Calculations with PET-OMat-S in UPET are used to find out which pressure brings the volume per atom of SiGe5N8 (Pm) to 11.72 Å³, to within 0.06 Å³. It should be kept in mind that runs are possible only at 0, 5, 10 and 20 GPa.

The first run, at 0 GPa, gives 12.33 Å³. The current result is too high. From physics it is known that pressure lowers the volume per atom. Following this, the next run used 5 GPa and gave 12.01 Å³. A linear estimate from the last two runs gives about 9.5 GPa. The next run is therefore made at 10 GPa, the nearest available setting, and gives 11.73 Å³. The result is within the tolerance, so the search is complete after three runs.